This search looks for the strain along [001] under uniaxial stress at which the transverse strain of GaInP2 (P-4m2) comes to 0.370 %, to within 0.030 %. MACE-MPA-0 calculations, run in MACE. We can compute at -1, -0.5, +0.5 and +1 %, and at no setting in between.

Run 1: -0.5 %, result 0.176 %. Current result: too low. Because a crystal that is stretched in one direction usually shrinks across it, -1 % is the setting to try next. The run gives 0.354 %. That meets the target of 0.370 % within tolerance. Search closed after two runs.